Finding the pressure for a target volume per atom in Fe2Ni5Ir (I4/mmm)

The task is to find the pressure that gives Fe2Ni5Ir (I4/mmm) a volume per atom of 11.707 Å³. The result may differ from the target by 0.040 Å³. Each run uses PBE in Quantum ESPRESSO. The available settings are limited to 0, 4, 8 and 16 GPa.

We begin with a run at 8 GPa. This gives 11.322 Å³. The current value is too low. From physics, pressure lowers the volume per atom. The search therefore moves to 0 GPa. This run gives 11.731 Å³. The result lies within the tolerance. The search took two runs in total.